The following question is considered: at which share of N replaced by C is a lattice parameter a of 3.263 Å obtained for HfN (rock salt), within 0.004 Å? It is answered by calculations with PBE in VASP 6.6.1. The settings open to calculation are restricted to 0, 33.3, 66.7 and 100 %.

The starting point is 100 %, for which 3.286 Å is found. The first run was made at the outermost setting available, and the value it gave lies above the target. Only settings on one side therefore remain, and the next run is made at 33.3 %, which gives 3.237 Å. If the last two runs are joined by a straight line, the target is reached at about 69 %. The nearest setting that can be used is 66.7 %, where the value is 3.263 Å. Since this falls within the tolerance, the search is complete, three runs having been made.